We want the minimum direct gap of Li2O (antifluorite) to be 4.912 eV, within 0.030 eV, and vary the biaxial strain in the (110) plane to get there. The calculations use PBE in FLEUR. Structural relaxation was done first, with PBEsol, and the calculations here were run on the resulting structures. Only the following settings can be run: 0, +1.2, +2.4 and +3.6 %.

Run 1 is at 0 %. It gives 5.430 eV. First run: extreme setting, value too high. Only the settings on one side remain, so +2.4 % comes next. Result: 5.075 eV.

A linear estimate through the two latest runs points to about +3.5 %. Taking the nearest setting, +3.6 %, we obtain 4.894 eV. Since this lies within the tolerance, the setting is accepted and the search ends.

Below is the full list of runs, in the same order as they were made.

```
strain (%)  minimum direct gap (eV)
0                             5.430
2.4                           5.075
3.6                           4.894
```